**Share of Li replaced by Ag and the lattice parameter c of Li6AlCu (P-6m2)**

For Li6AlCu (P-6m2), the aim is a lattice parameter c of 4.642 Å within 0.006 Å, reached by varying the share of Li replaced by Ag. The runs use PBEsol in VASP. Calculations are available only at the settings 0, 5.56, 8.33 and 16.67 %.

Starting at 16.67 %, the calculation returns 4.521 Å. The value from the first run, made at the end of the available range, is too low. The search accordingly moves to the settings that remain on one side, beginning with 5.56 %, which gives 4.589 Å.

The value moved toward the target without reaching it, and the search continues further at 0 %, which gives 4.642 Å. This satisfies the tolerance, which concludes the search.

The table below collects the runs described above in chronological order.

| share replaced (%) | c (Å) |
|---|---|
| 16.67 | 4.521 |
| 5.56 | 4.589 |
| 0 | 4.642 |